Screening of crystals that contain arsenic for a target value of mean nearest-neighbour distance

The aim is to identify which of 14 crystals that contain arsenic has a mean nearest-neighbour distance of 1.9944 Å, within 0.0300 Å. The mean nearest-neighbour distance is calculated for one candidate at a time with PBEsol in VASP.

The mean atomic mass of each candidate is already known and is listed below.

```
candidate,structure,mean atomic mass (u)
BiAs3Te3,Cm,117
Ga4Sb3As,R3m,90
RbAsTe2,P4/mbm,104
AlGa6As7,R3m,69
In4Sb3As,Cm,112
MgAuAs,P6_3mc,99
ZnSiAs2,R3m,61
ZnCd5As2P2,Cmmm,84
Al4SbAs2P,Aem2,51
Li4CuAsF3,P6/mmm,25
B2AsP,P-4m2,32
NaAsCO,R3m,31
Li4Mg4As3P,P-43m,32
GaIn4As4N,I-4m2,84
```

Earlier results for crystals that contain arsenic show that those with a higher mean atomic mass mostly have a larger mean nearest-neighbour distance. This is used to guide the choice of candidates.

The search begins with MgAuAs, giving 2.6869 Å. Since the value was above the target, Li4Mg4As3P was tried next, with a lower mean atomic mass of 32 u. The result was 2.6264 Å. To bring the value down, the search moved to a lower mean atomic mass: Li4CuAsF3, with 25 u, gave 1.9873 Å. With this result inside the tolerance, the search among the crystals was concluded after three runs.